## Finding the biaxial strain in the (0001) plane that gives SrGaGeH (P3m1) a chosen density

For SrGaGeH (P3m1), the density should reach 5.41 g/cm³, within 0.01 g/cm³. The task is to find the biaxial strain in the (0001) plane at which this happens. Each run is a PET-OMAD-S+D3(BJ) calculation in UPET. We were limited to runs at 0, +0.5, +1 and +1.5 %.

The first run, at 0 %, gives 5.44 g/cm³. So far the result is too high. Since stretching a crystal usually lowers its density, the next setting should be +0.5 %. The run with +0.5 % gives 5.41 g/cm³. The result matches 5.41 g/cm³ within the tolerance. So the search stops after two runs.